## Which biaxial strain in the (11-20) plane brings the mean nearest-neighbour distance of Zn2Cd3Se5 (R3m) to its target value

Using SevenNet-0 in SevenNet, we searched for the biaxial strain in the (11-20) plane that brings the mean nearest-neighbour distance of Zn2Cd3Se5 (R3m) to 2.592 Å, with a tolerance of 0.001 Å. The calculations could only be carried out at 0, +0.5, +1 and +1.5 %, so the answer has to be read from these settings.

At 0 %, the first calculation returned 2.579 Å. The value obtained so far was too low, and since stretching a crystal usually moves its atoms apart, the search moved to +0.5 %, which gave 2.583 Å. A linear estimate from the latest two points places the target at roughly +1.62 %, and the run at the nearest setting, +1.5 %, returned 2.592 Å. Since this is within the tolerance, the search was complete.